# On the biaxial strain in the (001) plane at which Ge3Sn3N8 (Pm) attains a set density

The biaxial strain in the (001) plane is to be found at which Ge3Sn3N8 (Pm) has a density of 5.95 g/cm³, within 0.01 g/cm³. Calculations are done with PBEsol in VASP 6.6.1. No settings other than -3, -2, -1 and 0 % are available for runs.

At 0 %, the first result is 5.73 g/cm³. The value so far is too low. Since stretching a crystal usually lowers its density, -2 % was run next. It gave 5.87 g/cm³. A straight line through the two latest results meets the target at about -3.1 %. The setting -3 % is taken as nearest and gives 5.95 g/cm³. With this, the target of 5.95 g/cm³ is matched within the tolerance. The search ends here.